Using VASP 6.6.1 with PBE+D3(BJ), a series of runs is made to locate the biaxial strain in the (100) plane at which the band gap of ZnCdCl4 (C2/m) matches 3.42 eV to within 0.02 eV. Runs may be carried out at -1.2, 0, +1.2 and +2.4 %, and at no other settings.

The search begins at 0 %, where the value is 3.65 eV. The value is too high. With only one point there is no indication of direction, so a second run follows at +2.4 %, giving 3.41 eV. The target is reached to within tolerance, and the search ends.